## Which strain along [1-100] under uniaxial stress gives SnSeS (R3m) the wanted uniaxial stress

The aim was to find the strain along [1-100] under uniaxial stress at which the uniaxial stress of SnSeS (R3m) reached 0.5 GPa, within 0.1 GPa. Calculations with PBEsol in VASP were used. Runs were possible only at -1.6, -0.8, +0.8 and +1.6 %.

The first run, at +1.6 %, gave 1.0 GPa. It is known that more stretching needs more tensile stress. Because the current value was too high, +0.8 % was chosen next. It gave 0.5 GPa. The result fell inside the tolerance, so no further runs were made. The search took two runs.